Finding the strain along [0001] under uniaxial stress that gives AlGaO3 (R32) the wanted volume per atom

Which strain along [0001] under uniaxial stress gives AlGaO3 (R32) a volume per atom of 9.495 Å³, within 0.010 Å³? Calculations with PBE in VASP 6.6.1 will tell us. Here the choice is fixed in advance: a run is possible at 0, +1.2, +2.4 and +3.6 % and at no other setting.

First we try +2.4 %, which gives 9.559 Å³. With the value too high, and given that stretching a crystal usually gives it more volume, the next setting to try is 0 %. It gives 9.421 Å³.

A straight line through the last two runs hits the target at about +1.3 %. The nearest available setting is +1.2 %, and there we get 9.489 Å³. So we are within the tolerance of the target and can stop here.